Among 9 crystals that contain beryllium, I search for a density of 5.14 g/cm³ within 0.10 g/cm³, using PET-OMAD-S+D3(BJ) in UPET 0.3.1 for one candidate after another.

The mean atomic mass of each candidate is already known and is listed below.

```
candidate    structure  mean atomic mass (u)
Be2GaN2Cl        P-6m2                    25
BeTe       zinc blende                    68
BeS        zinc blende                    21
BeCl2             Ibam                    27
BeCl2        CdI2 type                    27
Be2SeS           I-42d                    32
Be3CdSe3S          R3m                    51
BeSe       zinc blende                    44
MgBeHgS3          P3m1                    55
```

In earlier results for crystals that contain beryllium, the density mostly rises with the mean atomic mass, so a higher mean atomic mass points to a higher density. I picked candidates on that basis.

My first calculation is for Be2SeS and gives 3.57 g/cm³. Too low, so next comes MgBeHgS3 with a higher mean atomic mass of 55 u, giving 4.61 g/cm³. From a straight line through the last two points, the target should lie at a mean atomic mass of about 67 u. Among the remaining crystals, BeTe at 68 u is closest. It gives 5.32 g/cm³. I am ending the search without a match. From the results so far and the rule that guided the search, the crystal I want should have a mean atomic mass between 55 u and 68 u, but none of the untried candidates falls in that range. The closest result was that of BeTe, at 5.32 g/cm³.